**How to tune the volume per atom of In2AsP (P3m1) through the strain along [0001] under uniaxial stress**

Here we search for the strain along [0001] under uniaxial stress that gives In2AsP (P3m1) a volume per atom of 26.077 Å³, to within 0.010 Å³. The calculations are done with LDA, using CP2K. To answer this, we work with a short list of settings: -1.5, -1, -0.5 and 0 %. No other settings can be used for the runs.

To start, we run the calculation at 0 %. It gives 26.228 Å³.

At this point the result is too high. Here a basic fact helps us: stretching a crystal usually gives it more volume. Following it, we choose -1 % for the next run and obtain 26.082 Å³. We have reached 26.077 Å³ within the tolerance, and the search ends here.